Problem: find the strain along [001] under uniaxial stress for which the calculated density of SrTiO3 (cubic perovskite) lies within 0.004 g/cm³ of 5.263 g/cm³. Method: PET-OMAD-S, in UPET. Only the following settings are available for runs: -3, -2, -1 and 0 %.

At 0 %, the starting point, the result is 5.177 g/cm³. At this stage the value is too low. Physics helps with the next step: stretching a crystal usually lowers its density. We therefore choose -2 %, which gives 5.233 g/cm³. If the value changes linearly, the target lies at about -3.1 %. So we take -3 %, the nearest setting, and find 5.261 g/cm³. That is within the tolerance, and the search is complete.